We searched for the thickness of a film with (010) faces that brought the density of states near the Fermi level of Nb2AsP (Imm2) to 0.40 states/eV per atom, within 0.03 states/eV per atom, using r2SCAN calculations performed with VASP 6.6.1. The grid of settings comprised 5.1, 8.5, 11.9 and 15.3 Å only.

Starting at 5.1 Å, we obtained 0.92 states/eV per atom. Since the result from the extreme setting used first was too high, all remaining candidates lay on one side of it. The run with 11.9 Å followed and yielded 0.48 states/eV per atom. The change was in the right direction but insufficient. Continuing to 15.3 Å gave 0.40 states/eV per atom. With this result inside the tolerance, the search ended.